# Band gap of Si2GeSnO8 (Cmm2) as a function of strain along [100] under uniaxial stress

Calculations with HSE06@PBE in GPAW are used to find a suitable strain along [100] under uniaxial stress for Si2GeSnO8 (Cmm2). The target is a band gap of 4.218 eV. The tolerance is 0.010 eV. Structure relaxation was done in a separate step with PBEsol. Runs are possible only at the following settings: 0, +1.2, +2.4 and +3.6 %.

The starting setting is 0 %. The calculated value there is 4.377 eV. An extreme setting was used first. Its result is too high. This leaves the settings on one side only. The workflow selects +1.2 % from them and obtains 4.296 eV. The last two results define a straight line. This line meets the target at about +2.4 %. The next run uses the nearest setting, +2.4 %, and gives 4.213 eV. The result matches the target of 4.218 eV within the tolerance. No further runs are needed.